Using Quantum ESPRESSO with rev-vdW-DF2, we search for the biaxial strain in the (010) plane at which the band gap of BN (Fmm2) equals 3.283 eV, allowing 0.010 eV. Runs can be performed at 0, +1.5, +3 and +4.5 %, but not at any intermediate setting.

Starting at 0 %, we obtain 3.375 eV.

Starting from an extreme setting, the first result came out too high. This leaves the settings on one side only, and the next run, with +1.5 %, yields 3.290 eV. That result meets the target of 3.283 eV within the tolerance, and we stop after two runs.